We have 11 crystals that contain germanium. We want one whose minimum direct gap is 3.0 eV, give or take 0.1 eV. The minimum direct gap comes from RPBE calculations in VASP, one crystal after another. Geometry: relaxed with PBEsol before the calculations shown here. The table below gives the mean atomic mass of all candidates. These values are known beforehand.

| candidate | mean atomic mass (u) |
|---|---|
| Ge2N2O (Cmc2_1) | 37.85 |
| Si3Ge (R3m) | 39.22 |
| GeO2 (P6_222) | 34.88 |
| SiGeO4 (P2_1) | 27.45 |
| MgTiAu2Ge2 (R3m) | 101.90 |
| Si5Ge (I-4m2) | 35.51 |
| SiGe2SnO8 (P-1) | 35.00 |
| GeO2 (P4_2/mnm) | 34.88 |
| Si3Ge5 (P3m1) | 55.93 |
| In2Ag2GeS6 (Cc) | 64.58 |
| ZrHfGe2O6 (Pmm2) | 51.10 |

For crystals that contain germanium, a higher mean atomic mass mostly means a smaller minimum direct gap. We use this to choose the next candidate. The first candidate is Si3Ge. Its minimum direct gap comes out at 1.2 eV. Too low. We move to a lower mean atomic mass and pick SiGeO4, whose mean atomic mass is 27.45 u. This gives 4.1 eV. The result is above the target. Next: a crystal with a higher mean atomic mass, namely Ge2N2O (37.85 u). Result: 3.0 eV. So the search ends with this crystal, close enough to 3.0 eV.